Locating a specified elastic constant C44 among crystals that contain molybdenum

Which of 13 crystals that contain molybdenum has an elastic constant C44 of 96 GPa within 5 GPa? Candidates are calculated one at a time with PET-MAD-S 1.6 in UPET. Known formation energies of the candidates, from earlier calculations, are as follows.

| candidate | formation energy (eV/atom) |
|---|---|
| Nb3Mo (Fm-3m) | -0.03 |
| HfWMoC2 (R3m) | -0.29 |
| Al10WMo (P312) | -0.22 |
| Hf2MoN3 (P-3m1) | -1.40 |
| TaMo2CN2 (P-6m2) | -0.68 |
| AlGaMo6 (Pm-3) | -0.22 |
| WMoC (P3m1) | -0.05 |
| Ti2MoSi2C5 (R3m) | -0.13 |
| ZrTi2MoN4 (R3m) | -1.51 |
| Hf3Mo3C2N4 (P3m1) | -0.77 |
| Ga2Mo (P6_3/mmc) | 0.27 |
| TiMoSiC (R3m) | -0.52 |
| Ti2RuMo (P4/mmm) | -0.47 |

The choice of candidate follows a trend seen in earlier results for crystals that contain molybdenum. There, a higher formation energy mostly comes with a lower elastic constant C44.

Starting with ZrTi2MoN4, the calculated elastic constant C44 is 177 GPa. The result is above the target, so the next candidate has a higher formation energy: TaMo2CN2, at -0.68 eV/atom. It gives 144 GPa. To bring the value down, a crystal with a higher formation energy is taken: Al10WMo, at -0.22 eV/atom. Its result is 93 GPa. This crystal satisfies the requirement, so no further candidates are checked. Total: three runs.